At what biaxial strain in the (001) plane does the in-plane stress of Ge (diamond) come to 1.0 GPa, within 0.1 GPa? The runs below, done with GFN1-xTB in tblite 0.8.0, answer this. I should say that runs are possible at -1, -0.5, +0.5 and +1 % and at nothing in between.

I started at +0.5 %, which gave 0.5 GPa. The value so far is too low. Since more stretching needs more tensile stress, the next setting belongs on the side that corrects this, so I tried +1 %, which gives 1.0 GPa. That meets the target within the tolerance, so there was no need to go further. In all, the search used two runs.